Our aim was to tune the biaxial strain in the (010) plane until the band gap of YSc3AlN5 (Cm) came within 0.01 eV of 0.24 eV. All runs were done in VASP 6.6.1 with PBEsol. Our choice was restricted to the settings we could actually run, which were -1, -0.5, 0, +0.5 and +1 %.

At 0 %, the result is 0.27 eV.

The result is too high. With only one point the direction is unclear, so we checked +1 % as well: 0.32 eV.

The linear estimate from the last two runs is about −0.60 %. We used −0.5 %, the nearest available setting, which gives 0.24 eV.

This is close enough to 0.24 eV, and we are done after three runs.